Calculations with rev-vdW-DF2 in Quantum ESPRESSO 7.5 determine which pressure brings the lattice parameter c of GaBN2 (P-62m) to 6.528 Å, within 0.020 Å. Runs are possible only at the following settings: 0, 0.5, 1 and 2 GPa.

The first run, at 0.5 GPa, gives 6.435 Å.

With the result too low, the search turns to the side indicated by physics: pressure usually shortens the lattice parameters. Accordingly, 0 GPa is run next and returns 6.532 Å. This meets the target of 6.528 Å within the tolerance, and the search is complete after two runs.